Among 13 crystals of three elements, we seek one whose formation energy equals −1.3488 eV/atom within 0.0600 eV/atom, evaluating the candidates one after another with PBEsol in SIESTA. The table below gives the volume per atom of each candidate, taken from earlier calculations.

| candidate | structure | volume per atom (Å³) |
|---|---|---|
| TiTa2Al9 | C2/m | 15.63 |
| NaNiTe2 | C2/c | 25.36 |
| Ge2SnAs | Pmm2 | 21.50 |
| Ti3FeS6 | R-3 | 15.60 |
| InBi2N3 | Immm | 15.51 |
| Li8SnO6 | R-3 | 8.99 |
| SrRu2As2 | I4/mmm | 19.18 |
| In5Sb2As3 | R3m | 31.30 |
| Zn4TeSe3 | Cm | 23.64 |
| Ge7Se5S2 | R-3m | 21.58 |
| Si3Ge6Sn5 | R3m | 26.69 |
| Sc4In3N7 | R-3m | 11.87 |
| LiIn2Bi | Heusler | 26.55 |

For crystals of three elements, earlier results indicate that the formation energy is mostly higher where the volume per atom is larger, and the search made use of this.

We begin with Ge7Se5S2, which gives −0.2855 eV/atom. To bring the result down, we choose a crystal with a smaller volume per atom, Sc4In3N7 at 11.87 Å³, which gives −1.3226 eV/atom. This is the crystal that was sought, and the search ends here.